At which pressure does the effective hole mass of H4CN2O (P2_12_12) reach 3.788 mₑ, within 0.020 mₑ? Calculations with rVV10 in the unnamed code are used to find out. Calculations are available only at 0, 0.5, 1 and 2 GPa.

The first run, at 0 GPa, gives 2.860 mₑ. A value too low at the extreme setting leaves settings on one side only. Of these, 1 GPa comes next. Its result is 3.742 mₑ. Since the last change fell short of the target, the search goes further, to 2 GPa. It yields 3.791 mₑ. This is within the tolerance, and the search ends.

For reference, the runs are tabulated below in the sequence in which they were carried out.

| pressure (GPa) | hole mass (mₑ) |
|---|---|
| 0 | 2.860 |
| 1 | 3.742 |
| 2 | 3.791 |